### A search over the strain along a shortest lattice vector under uniaxial stress for a target minimum direct gap of GaSe (single layer)

I ask at which strain along a shortest lattice vector under uniaxial stress the minimum direct gap of GaSe (single layer) reaches 2.17 eV, within 0.01 eV, and answer this with PBEsol calculations in GPAW 26.7.0. Calculations were feasible at 0, +0.5, +1 and +1.5 % and at no other setting.

I start at 0 % and obtain 2.21 eV.

I began at an extreme of the setting range and obtained a value above the target. That left settings on one side only, and I continued with +0.5 %, which yielded 2.17 eV.

This matches the target of 2.17 eV within the tolerance, so I stopped the search after two runs.